### Finding the pressure that gives K3NaCrCl6 (R-3m) a target volume per atom

Target: a volume per atom of 23.83 Å³ ± 0.30 Å³ for K3NaCrCl6 (R-3m). The setting varied is pressure, and each run is a PBEsol calculation in VASP. The available settings are limited to 0, 2, 4 and 8 GPa.

Starting at 0 GPa, the value obtained is 28.22 Å³.

It is known that pressure lowers the volume per atom. As the value at this point was too high, 4 GPa was chosen next and returned 23.84 Å³. The result at 4 GPa, 23.84 Å³, is within tolerance. In total, two runs were needed.